## Screening of crystals that contain oxygen with respect to band gap

Among 14 crystals that contain oxygen, the one with a band gap of 1.325 eV, within 0.100 eV, was sought. The band gap was calculated for one candidate at a time at the PBE level with VASP 6.6.1.

The formation energy of each candidate, as known from earlier calculations, is listed in the following table.

| candidate | formation energy (eV/atom) |
|---|---|
| InBrO (Fddd) | -0.873 |
| Y2O3 (Ia-3) | -3.614 |
| Si3SnO8 (Fmm2) | -2.388 |
| HfTiSn2O6 (Pmm2) | -2.403 |
| In2CdSiO6 (P4/mmm) | -0.948 |
| TaNbAs2O10 (Pm) | -1.754 |
| Co2PbCO (Fmmm) | 0.041 |
| Mg4SiSnO8 (C2/m) | -2.462 |
| Ba4SeO3 (Pm-3m) | -2.159 |
| Mn2Co4NiPdO8 (C2/m) | -0.943 |
| SrZrO3 (P4mm) | -3.278 |
| LaTi2AgO6 (P4/mmm) | -2.743 |
| Ag4Te6CO (P-62m) | 0.216 |
| CsZr2BiO6 (P4/mmm) | -2.480 |

Among crystals that contain oxygen, a higher formation energy has been found in earlier results to go mostly with a smaller band gap, and the selection was guided accordingly.

1. A value of 0.000 eV was obtained for the first candidate, Mn2Co4NiPdO8.
2. Since the value fell short of the target, Ba4SeO3, with a lower formation energy of -2.159 eV/atom, was calculated next, yielding 1.908 eV.
3. Fitting a straight line to the last two results pointed to a formation energy of about -1.787 eV/atom. Next was TaNbAs2O10, with -1.754 eV/atom, the nearest available. Result: 1.322 eV.

With this value, the crystal sought was found, and no further candidates were examined.